There are 12 crystals of two elements to choose from, and the target is a band gap of 5.201 eV, within 0.040 eV. Each candidate gets its own LDA calculation in Elk. The atoms sit where a prior relaxation with r2SCAN+D3(BJ) placed them. The table below lists the mean atomic mass of each candidate, known beforehand.

```json
[
  {"candidate": "GaSe", "structure": "C2/m", "mean atomic mass (u)": 74},
  {"candidate": "ZrS2", "structure": "CdI2 type", "mean atomic mass (u)": 52},
  {"candidate": "WS2", "structure": "P6_3/mmc", "mean atomic mass (u)": 83},
  {"candidate": "WP2", "structure": "I4/mmm", "mean atomic mass (u)": 82},
  {"candidate": "NbTe2", "structure": "P6_3/mmc", "mean atomic mass (u)": 116},
  {"candidate": "HfSe2", "structure": "CdI2 type", "mean atomic mass (u)": 112},
  {"candidate": "YCl", "structure": "wurtzite", "mean atomic mass (u)": 62},
  {"candidate": "PtS2", "structure": "CdI2 type", "mean atomic mass (u)": 86},
  {"candidate": "PdTe2", "structure": "CdI2 type", "mean atomic mass (u)": 121},
  {"candidate": "HfS2", "structure": "CdI2 type", "mean atomic mass (u)": 81},
  {"candidate": "InSe", "structure": "P-6m2", "mean atomic mass (u)": 97},
  {"candidate": "AlCl3", "structure": "R-3", "mean atomic mass (u)": 33}
]
```

A useful pattern holds for crystals of two elements in earlier results: a higher mean atomic mass mostly comes with a smaller band gap.

1. Starting with YCl, the calculation gives 0.000 eV.
2. Since the value is below the target, AlCl3 follows, its mean atomic mass of 33 u being lower. It returns 5.199 eV.

That matches the target of 5.201 eV, so this crystal is the one sought.